The question is which biaxial strain in the (0001) plane brings the effective hole mass of K2SnBiAsS6 (P3) to 1.11 mₑ, within 0.01 mₑ. Calculations with r2SCAN in GPAW answer it. Runs are possible only at 0, +1, +2 and +3 %.

The search starts at 0 %. The result is 1.06 mₑ. The first setting lay at the edge of the range. The resulting value was too low. The search could only continue in one direction. It continued with +2 %. The value there is 1.16 mₑ. A straight line through the last two runs reaches the target near +1.0 %. The nearest available setting is +1 %. It gives 1.11 mₑ. The value falls inside the tolerance. The search took three runs in all.